### Matching a target ionisation energy within a set of films that contain tellurium

We search 10 films that contain tellurium for one with an ionisation energy of 4.36 eV within 0.03 eV, calculating ionisation energy with PBE in GPAW for one candidate at a time. The calculations used structures relaxed at the PBEsol level. Earlier calculations give the band gap of each candidate:

\begin{tabular}{lrrr}
\hline
candidate & crystal structure & film & band gap (eV) \\
\hline
CdHgTeSe(11-20) & P3m1 & 4.5 Å & 1.97 \\
Hg2TeSe(110) & Pmc2\_1 & 7.7 Å & 0.70 \\
TeO2(101) & P4\_32\_12 & 8.1 Å & 2.34 \\
Mg2HgTe2Se(100) & Imm2 & 6.7 Å & 1.64 \\
PbTe(110) & rock salt & 9.1 Å & 0.92 \\
GeSnTe2(010) & Cm & 8.6 Å & 0.59 \\
Bi3SbTe3S3(010) & Cm & 6.3 Å & 0.87 \\
CdTe(10-10) & wurtzite & 4.0 Å & 1.98 \\
Zn2HgTe2Se(100) & Imm2 & 4.3 Å & 1.72 \\
Zn3Te2Se(10-10) & – & 11 Å, Se at the surface & 1.59 \\
\hline
\end{tabular}

For films that contain tellurium, a higher ionisation energy is mostly found together with a larger band gap, according to earlier results. Candidates are chosen accordingly.

The first candidate, CdHgTeSe(11-20), gives an ionisation energy of 5.36 eV.

This is above the target, so the next candidate has a smaller band gap: Hg2TeSe(110), with a band gap of 0.70 eV. It gives 5.00 eV.

The next candidate, GeSnTe2(010), has a smaller band gap of 0.59 eV, chosen because the last result was too high. Its result is 4.36 eV.

This crystal meets the criterion. The search ends after three runs.